### Screening of point defects in crystals that contain mercury for a chosen change in volume per atom

Which of 8 point defects in crystals that contain mercury has a change in volume per atom of 1.6 %, within 0.2 %? We calculate change in volume per atom for one candidate at a time, at the r2SCAN+rVV10 level with VASP. For each candidate, the distance to the site's neighbours from earlier calculations is shown below.

| candidate | crystal structure | defect | mean distance to neighbours (Å) |
|---|---|---|---|
| ZnHg3Te4 | P-4m2 | 8.33% Cu | 2.5564 |
| HgCdSe2 | P-4m2 | 25% Bi | 2.8305 |
| HgAl2Se4 | C2 | 25% Sn, +3% biaxial strain in the (110) plane | 2.6904 |
| HgPbS2 | R3m | 25% As | 2.6644 |
| Cd3HgTe4 | R3m | Sb-doped, cell of 32 atoms | 2.7382 |
| HgCN2 | P2_1/c | 25% Zn | 2.0655 |
| HgSe | P3_221 | Mn-doped, cell of 24 atoms | 2.5319 |
| ZnCdHgS3 | C2 | Ga-doped, cell of 24 atoms | 2.3180 |

For point defects in crystals that contain mercury, earlier results show that a larger distance to the site's neighbours mostly goes with a larger change in volume per atom. This trend guides the choice of the next candidate. First in line is ZnHg3Te4 with 8.33% Cu, with a change in volume per atom of -2.6 %. A larger distance to the site's neighbours is needed, and HgCdSe2 with 25% Bi (2.8305 Å) is calculated next, returning 6.4 %. Next comes HgAl2Se4 with 25% Sn, whose distance to the site's neighbours of 2.6904 Å is closest to the linear estimate of 2.6843 Å. Its result is 2.7 %. Linear estimation from the latest pair suggests a distance to the site's neighbours near 2.6487 Å, so HgPbS2 with 25% As (2.6644 Å) is next, yielding 0.7 %. The search concluded without a match. Based on the results obtained and the rule guiding the selection, the desired crystal should have a distance to the site's neighbours between 2.6644 Å and 2.6904 Å, yet none of the remaining untried candidates falls within this range. The closest computed value, 0.7 %, was found for HgPbS2 with 25% As.